Finding the biaxial strain in the (001) plane that gives HfTiO4 (I-4m2) a chosen band gap

The task is to find the biaxial strain in the (001) plane at which HfTiO4 (I-4m2) has a band gap of 2.27 eV, within 0.01 eV. Calculations with revPBE, run in GPAW 26.7.0, provide the answer. The available runs cover -2.4, -1.6, -0.8 and 0 % and nothing in between.

Starting from 0 %, the calculation gives 2.20 eV.

With the first run at an extreme setting already falling short, the search can move in one direction only. It continues with −0.8 % and obtains 2.27 eV. This lies close enough to the target to end the search.